### TaNbSiC (R3m): adjusting pressure to reach a given lattice parameter c

The aim is to find the pressure at which TaNbSiC (R3m) has a lattice parameter c of 19.62 Å to within 0.01 Å, using PBEsol in GPAW. Calculations can only be run at the following settings: 0, 2.5, 5 and 10 GPa.

At 0 GPa the result is 19.68 Å. At this stage the value is too high. Given that pressure usually shortens the lattice parameters, the next setting is 2.5 GPa, at 19.62 Å. That meets the tolerance, and the search finishes after two runs.